Which biaxial strain in the (001) plane brings the mean nearest-neighbour distance of AlNi (CsCl type) to 2.4727 Å, give or take 0.0010 Å? The calculations below, done with PBEsol in Quantum ESPRESSO, settle it. Keep in mind that calculations could only be done for -1.5, -0.75, 0, +0.75 and +1.5 %.

The first run, at 0 %, gives 2.4778 Å.

Given that stretching a crystal usually moves its atoms apart and that the result is too high, -0.75 % is next. That run returned 2.4733 Å.

Close enough: the result is within tolerance, and two runs were needed in total.